**Screening of crystals of space group Pmm2 for a target effective hole mass**

The 8 candidates are crystals of space group Pmm2, and the aim is an effective hole mass of 0.25 mₑ within 0.03 mₑ. Calculations use PBE+D3(BJ) in CP2K, one candidate per run. Values of minimum direct gap from earlier calculations are given for each candidate in the table below.

```
candidate	minimum direct gap (eV)
CdPbTeSe	1.3
Cd3HgSe2S2	0.3
ZnCdTeSe	0.5
AlGa3P4	1.7
ZnSn5O6	1.6
ZnCdSeS	0.9
B4PN3	1.4
SrCaPI	1.1
```

Previous results for crystals of space group Pmm2 indicate that a larger minimum direct gap mostly comes with a larger effective hole mass. Candidates were chosen with this in mind.

1. The first candidate is ZnSn5O6, with an effective hole mass of 1.07 mₑ.
2. Above target, so the next candidate has a smaller minimum direct gap: Cd3HgSe2S2 at 0.3 eV, giving 0.13 mₑ.
3. Linear estimate: a minimum direct gap of about 0.5 eV. Nearest remaining candidate: ZnCdTeSe, at 0.5 eV. Result: 0.14 mₑ.
4. The result is too low, so a crystal with a larger minimum direct gap is taken next: ZnCdSeS, with 0.9 eV. It gives 0.25 mₑ.

This crystal matches the target, so the search is stopped. Total: four runs.